### Finding a crystal with a specified minimum direct gap among films with (010) faces that contain selenium

The question is which of 13 films with (010) faces that contain selenium has a minimum direct gap of 0.34 eV, within 0.06 eV. The minimum direct gap is calculated for one candidate at a time with PBEsol in VASP 6.6.1.

The following table lists the previously calculated mean nearest-neighbour distance of each candidate.

| candidate | crystal structure | film | mean nearest-neighbour distance (Å) |
|---|---|---|---|
| Cd5Se2S3(010) | Cm | 4.2 Å | 2.476 |
| Sn2Sb2Te4Se(010) | Cm | 12.2 Å | 2.839 |
| CsInSe3(010) | P2_1/c | 11.8 Å | 2.708 |
| Zn5SeS4(010) | Cm | 3.8 Å | 2.254 |
| NaLiSb2Se4(010) | Cm | 11.5 Å | 2.619 |
| Cd3TeSeS(010) | Cm | 4.3 Å | 2.528 |
| Bi3SbTe5Se(010) | Cm | 8.6 Å | 2.814 |
| Na2CdSnSe4(010) | C2/m | 9.9 Å | 2.680 |
| MgCd2Te2Se(010) | Cm | 6.7 Å | 2.639 |
| Hg4TeSeS2(010) | Cm | 10.8 Å | 2.556 |
| Bi2Sb2Te3Se3(010) | C2/m | 8.4 Å | 2.722 |
| Pb4Te2SeS(010) | C2/m | 4.4 Å | 2.825 |
| BiSbSe3(010) | Cc | 11.2 Å | 2.679 |

Among films with (010) faces that contain selenium, minimum direct gap mostly falls as mean nearest-neighbour distance rises according to earlier results. This trend was used to pick the next candidate.

For Bi3SbTe5Se(010), taken as the first candidate, 0.75 eV is obtained.

To bring the result down, Sn2Sb2Te4Se(010) was tried, having a larger mean nearest-neighbour distance of 2.839 Å. It gives 0.38 eV.

This crystal is thus the one that was sought, found after two runs.